## Selection by maximum atomic spin moment among crystals of two elements

Among 10 crystals of two elements, one with a maximum atomic spin moment of 1.61 μB, within 0.09 μB, is sought. The maximum atomic spin moment is calculated for one candidate at a time at the LDA level with SIESTA 5.4.2. Structural relaxation was performed separately, using PBEsol, before the properties were computed. Earlier calculations provide the density of states near the Fermi level of every candidate, and these values are collected below.

| candidate | structure | DOS within 0.2 eV of the Fermi level (states/eV per atom) |
|---|---|---|
| CrTe | NiAs type | 0.7 |
| Mn2Cu3 | C2/m | 0.8 |
| CoAg | P3m1 | 0.6 |
| Co3Cu5 | Im-3m | 1.0 |
| Fe3Co | R-3m | 0.9 |
| TiCo | CsCl type | 1.3 |
| CrAs | NiAs type | 0.6 |
| CoRh | C2/m | 1.4 |
| VCo3 | I4/mmm | 1.3 |
| Ni3Pd | Pmmn | 1.9 |

Candidates are selected on the basis that, for crystals of two elements, earlier results mostly link a higher density of states near the Fermi level with a smaller maximum atomic spin moment.

For Ni3Pd, chosen as the starting candidate, the maximum atomic spin moment is found to be 0.68 μB. As the result is too low, CoRh is calculated next, its density of states near the Fermi level of 1.4 states/eV per atom being lower. It yields 1.57 μB. The target of 1.61 μB is thus met by this crystal, and no further candidates were examined.